Calculations with PBE in SIESTA 5.4.2 are used to find the share of N replaced by C that brings the density of states near the Fermi level of Ca2N (R-3m) to 0.289 states/eV per atom, within 0.005 states/eV per atom. Calculations can be done at 0, 8.33, 14.29 and 25 % and at no other setting.

Starting at 25 %, the result is 0.391 states/eV per atom. A value that is too high at the outermost setting leaves a single direction open. The search therefore continues with 8.33 % and obtains 0.329 states/eV per atom. The last step went the right way but not far enough, so the next run is at 0 %, further on. It gives 0.288 states/eV per atom. This agrees with 0.289 states/eV per atom to within the tolerance, and the search is complete. An interpolation between runs puts the exact value of 0.289 states/eV per atom at about 0.20 %.

All runs described in this section are collected in the following table in the order they were carried out.

```
share replaced (%),DOS within 0.4 eV of the Fermi level (states/eV per atom)
25,0.391
8.33,0.329
0,0.288
```